## Searching crystals that contain neodymium for a given volume per atom

Among 9 crystals that contain neodymium, I looked for one with a volume per atom of 18.1 Å³, within 0.4 Å³, calculating one at a time with PBE in VASP.

The mean atomic mass was already known for every candidate, as listed below.

```json
[
  {"candidate": "Nd6In16Fe6Ru (I4/mmm)", "mean atomic mass (u)": 108.2},
  {"candidate": "Nd6InNi2 (Immm)", "mean atomic mass (u)": 122.0},
  {"candidate": "Nd11In9Ni4 (Cmmm)", "mean atomic mass (u)": 118.9},
  {"candidate": "NdNi9Sn4 (I4/mcm)", "mean atomic mass (u)": 82.0},
  {"candidate": "Nd2NiSn3 (P6/mmm)", "mean atomic mass (u)": 117.2},
  {"candidate": "NdFe12B6 (R-3m)", "mean atomic mass (u)": 46.3},
  {"candidate": "NdFeSn (Amm2)", "mean atomic mass (u)": 106.3},
  {"candidate": "Nd3NiGe2 (Pnma)", "mean atomic mass (u)": 106.1},
  {"candidate": "Nd6Co6As17 (I-43m)", "mean atomic mass (u)": 86.0}
]
```

Among crystals that contain neodymium, a higher mean atomic mass has mostly gone with a larger volume per atom in earlier results. That steered which candidate I picked next.

1. First up was Nd6InNi2, with a result of 28.1 Å³.
2. That is too high, so the next candidate needed a lower mean atomic mass: NdNi9Sn4, with 82.0 u. It gave 15.3 Å³.
3. A straight line through the last two results puts the target at a mean atomic mass of about 90.8 u. Of the candidates left, Nd6Co6As17 comes nearest (86.0 u), and it gave 20.3 Å³.

Unfortunately, the search ended without finding it. What the results and the search rule point to is a mean atomic mass between 82.0 u and 86.0 u, and there is no untested candidate left in that range. The closest value was that of Nd6Co6As17, at 20.3 Å³.